I go through 10 crystals that contain cobalt one by one, calculating the density of states near the Fermi level with PBE in CP2K, until one is within 0.020 states/eV per atom of 0.563 states/eV per atom.

The mean nearest-neighbour distance of every candidate is known from earlier calculations. I list them here.

| candidate | structure | mean nearest-neighbour distance (Å) |
|---|---|---|
| CoNi2Ge6 | I4/mmm | 2.4822 |
| ZrCoH3 | Cmcm | 1.7552 |
| CoPdSiGe | Pmn2_1 | 2.3732 |
| HfV2Co2 | I4/mmm | 2.4263 |
| Al6Co2Pt | Immm | 2.4614 |
| TaCo2Ir | P4/mmm | 2.6379 |
| LaCo2SiGe | I4mm | 2.4799 |
| Al2CoCu | P2/m | 2.5392 |
| CoNi2IrGe4 | Pm | 2.3921 |
| FeCoB2 | Pmn2_1 | 1.9602 |

Among crystals that contain cobalt, a larger mean nearest-neighbour distance has mostly gone with a higher density of states near the Fermi level in earlier results, so I let the mean nearest-neighbour distance guide my choice. Run 1 is TaCo2Ir, giving 0.808 states/eV per atom. Too high. I switch to a smaller mean nearest-neighbour distance, choosing CoNi2IrGe4 at 2.3921 Å: 0.339 states/eV per atom. Taking the last two results as a straight line, the target lies at a mean nearest-neighbour distance near 2.5095 Å, so I calculate CoNi2Ge6 (2.4822 Å) next: 0.418 states/eV per atom. The result is too low. Next is Al2CoCu, with a mean nearest-neighbour distance of 2.5392 Å, which is larger. It gives 0.578 states/eV per atom. This is the crystal sought. Search finished after four runs.